## Selecting from crystals of space group Pm-3m that contain oxygen by formation energy

The aim is to find, among 12 crystals of space group Pm-3m that contain oxygen, one with a formation energy of -3.5122 eV/atom (tolerance 0.0900 eV/atom). Candidates are calculated one by one using MACE-MPA-0 in MACE. The candidates and their mean nearest-neighbour distances, as obtained in earlier calculations, are as follows:

| candidate | mean nearest-neighbour distance (Å) |
|---|---|
| Ca3PbO | 2.6563 |
| ZnCd3O4 | 2.3424 |
| Sr7CaZr8O24 | 2.2681 |
| BaCa3O | 2.8784 |
| Zr3HfO8 | 2.2135 |
| Hf3SnO8 | 2.2022 |
| Sr7CaTi8O24 | 2.1290 |
| Mg3ZnO4 | 2.1391 |
| Ca3SnO | 2.6364 |
| Mg3SnO | 2.3494 |
| Zr3TiO8 | 2.1747 |
| Sr7CaHf8O24 | 2.2376 |

The choice was guided by earlier results for crystals of space group Pm-3m that contain oxygen: where the mean nearest-neighbour distance is larger, the formation energy is mostly higher as well. The search begins with BaCa3O, whose formation energy comes out at -0.8511 eV/atom. With the result too high, the next choice is Sr7CaHf8O24, which has a smaller mean nearest-neighbour distance (2.2376 Å). The calculation gives -3.5081 eV/atom. The result lies within the tolerance, which makes this the crystal being looked for.